**Determination of the pressure at which PbSe (rock salt) attains a specified band gap**

Which pressure gives PbSe (rock salt) a band gap of 0.86 eV, to a tolerance of 0.04 eV? Runs with B3PW91 in PySCF settle the question. The geometries were taken from an earlier relaxation with r2SCAN. Results can be obtained at 0, 2, 4 and 6 GPa and at no other setting.

The search begins at 0 GPa, which gives 1.13 eV. At the extreme setting used first, the value was too high. This leaves only the settings on one side to be tried. The run at 2 GPa gives 1.00 eV. From the last two runs, a linear estimate puts the target at about 4.2 GPa. At 4 GPa, the nearest setting to this, the result is 0.88 eV. The result meets the target within the tolerance, and the search stops here, after three runs.